The aim of this part of the work was to locate the biaxial strain in the (001) plane for which the volume per atom of In3P2N (Pm) equals 21.615 Å³ within a tolerance of 0.040 Å³. The calculations were carried out with r2SCAN in VASP 6.6.1. Since runs are possible only at -2.4, -1.6, -0.8 and 0 %, the answer is restricted to these values.

The search started from 0 %, which gives a value of 21.878 Å³.
It is known that stretching a crystal usually gives it more volume. As the current result was too high, this pointed to -0.8 % as the next setting, and the run there gave 21.639 Å³.
This value lies within the tolerance, so the search was complete after two runs.